Here the search runs over 15 crystals with the Heusler structure that contain copper: the aim is a product of resistivity and mean free path of 7.9 ×10⁻¹⁶ Ω m², within 0.3 ×10⁻¹⁶ Ω m², and each candidate is calculated on its own with r2SCAN in the unnamed code.

Earlier calculations already give the volume per atom of each candidate, as the table below shows.

```json
[
  {"candidate": "Al2NiCu", "volume per atom (Å³)": 12.25},
  {"candidate": "AlCu2Ru", "volume per atom (Å³)": 12.65},
  {"candidate": "TiTaCu2", "volume per atom (Å³)": 14.52},
  {"candidate": "Al2CuIr", "volume per atom (Å³)": 13.31},
  {"candidate": "YInCu2", "volume per atom (Å³)": 17.94},
  {"candidate": "ScInCu2", "volume per atom (Å³)": 16.09},
  {"candidate": "AlCuRu2", "volume per atom (Å³)": 12.97},
  {"candidate": "MgScCu2", "volume per atom (Å³)": 15.98},
  {"candidate": "Al2CuAg", "volume per atom (Å³)": 14.68},
  {"candidate": "Hf2AlCu", "volume per atom (Å³)": 17.66},
  {"candidate": "HfInCu2", "volume per atom (Å³)": 16.00},
  {"candidate": "AlCu2Pt", "volume per atom (Å³)": 13.08},
  {"candidate": "TaCuRu2", "volume per atom (Å³)": 14.16},
  {"candidate": "Ti2CuMo", "volume per atom (Å³)": 14.87},
  {"candidate": "Al2CoCu", "volume per atom (Å³)": 12.05}
]
```

For crystals with the Heusler structure that contain copper, past results indicate that the volume per atom and the product of resistivity and mean free path tend to rise together. A larger volume per atom therefore points to a larger product of resistivity and mean free path, which informs the next choice.

For HfInCu2, the first crystal calculated, the product of resistivity and mean free path is 12.5 ×10⁻¹⁶ Ω m². The last result is too high. Going to a smaller volume per atom means TiTaCu2, with 14.52 Å³, and its result is 10.6 ×10⁻¹⁶ Ω m². A straight line through the last two points suggests a volume per atom near 12.42 Å³. Of those left, Al2NiCu (12.25 Å³) comes closest, and yields 9.8 ×10⁻¹⁶ Ω m². Since the value is above the target, a crystal with a smaller volume per atom comes next. Al2CoCu, whose volume per atom is 12.05 Å³, yields 7.9 ×10⁻¹⁶ Ω m². This crystal is the one the search set out to find.